## Finding the biaxial strain in the (001) plane that gives Fe2Ni5Pt (Cmmm) a target volume per atom

Target: a volume per atom of 11.670 Å³ for Fe2Ni5Pt (Cmmm), within 0.004 Å³. I vary the biaxial strain in the (001) plane and calculate with CHGNet 0.3.0, using the chgnet package. The available settings are 0, +0.5, +1 and +1.5 %, and nothing in between.

The first run, at +1.5 %, gives 11.686 Å³. I need to correct a value that is too high. Given that stretching a crystal usually gives it more volume, the setting to try is +0.5 %. It yields 11.631 Å³. The last two points, joined by a straight line, put the target near +1.21 %. Closest available: +1 %. It gives 11.667 Å³. This is within tolerance: 11.667 Å³ at +1 %, after three runs.